Finding the biaxial strain in the (100) plane that gives SnPb (F222) the wanted mean nearest-neighbour distance

The question here is which biaxial strain in the (100) plane gives SnPb (F222) a mean nearest-neighbour distance of 3.0855 Å, within 0.0030 Å, and we settled it with PET-MAD-S 1.6 calculations in UPET. The available runs are restricted to -1, -0.5, 0, +0.5 and +1 %, and intermediate settings were not computed.

Starting at +0.5 %, we obtain 3.1252 Å. Given that stretching a crystal usually moves its atoms apart, a value that is too high points toward 0 %, and the run there gave 3.1109 Å. A straight line through the last two runs reaches the target at about −0.89 %. The nearest available setting is −1 %, which gives 3.0854 Å. The target, 3.0855 Å, is thus reached within the tolerance after three runs, and the search ends.